I searched 17 crystals of space group I4_1/amd for a maximum zone-centre phonon frequency without LO shift of 452.66 cm⁻¹, allowing 30.00 cm⁻¹. The calculations were made with PET-OMat-S in UPET 0.3.1, one candidate after another.

As a starting point, here are the volumes per atom of the candidates from earlier calculations.

\begin{tabular}{lr}
\hline
candidate & volume per atom (Å³) \\
\hline
YAlN2 & 12.003 \\
BaCu2O2 & 17.023 \\
YScN2 & 13.181 \\
HfZnN2 & 11.599 \\
TiO2 & 11.722 \\
Al2N & 11.441 \\
LuAlN2 & 11.250 \\
Sb & 29.470 \\
CuRhO2 & 10.823 \\
ScZn2 & 17.293 \\
HfSiO4 & 10.971 \\
HfNiN2 & 10.559 \\
HfCuN2 & 11.573 \\
YGaN2 & 12.675 \\
Tl2Ru & 25.045 \\
LuVO4 & 13.052 \\
Si & 15.307 \\
\hline
\end{tabular}

For crystals of space group I4_1/amd, earlier results indicate that the maximum zone-centre phonon frequency without LO shift is mostly lower where the volume per atom is larger. The choice of candidates followed this.

The first calculation, for HfSiO4, gave 990.99 cm⁻¹.

As the value was too high, I moved to Tl2Ru, whose volume per atom of 25.045 Å³ is larger. It gave 192.14 cm⁻¹.

As the value was too low, I moved to ScZn2, whose volume per atom of 17.293 Å³ is smaller. It gave 254.71 cm⁻¹.

Since this falls short of the target, I turned to a crystal with a smaller volume per atom, namely YGaN2 (12.675 Å³), and obtained 605.28 cm⁻¹.

From a linear estimate through the last two results, a volume per atom of about 14.685 Å³ would be needed. The nearest candidate left was Si, at 15.307 Å³, giving 313.76 cm⁻¹.

A straight line through the last two results puts the target at a volume per atom of about 14.053 Å³. Of the candidates left, YScN2 comes nearest, at 13.181 Å³, and it gave 470.63 cm⁻¹.

This is the crystal I was looking for, so the search ends here.